At which share of Se replaced by S does the density of MgSe (zinc blende) reach 2.75 g/cm³, within 0.06 g/cm³? Calculations with HSE06 in VASP answer this. Results can be obtained at 0, 25, 50 and 100 % only.

The first run, at 25 %, gives 3.00 g/cm³. The value is above the target. With one point the direction is unknown. A second run at 0 % gives 3.27 g/cm³.

The linear estimate from the last two runs is about 48 %. The next run uses the nearest available setting, 50 %, and gives 2.72 g/cm³. This is within the tolerance. The search ends.